# Thickness of a film with (10-10) faces as a means of setting the minimum direct gap of LiI (wurtzite)

At which thickness of a film with (10-10) faces does the minimum direct gap of LiI (wurtzite) reach 4.47 eV, within 0.02 eV? Calculations with PBE in GPAW are used to answer this. Calculations are available at 4, 7.9, 11.9 and 15.8 Å and at no other settings.

A first calculation is made at 15.8 Å and returns 4.37 eV. The first run was placed at one end of the range of settings, and its result came out too low. Only settings on one side are left to try, so the search moves to 11.9 Å, which gives 4.40 eV.

The change was right in direction but too small. A run at 7.9 Å, further along, yields 4.48 eV. Here the result agrees with the target of 4.47 eV to within the tolerance, and the search closes after three runs.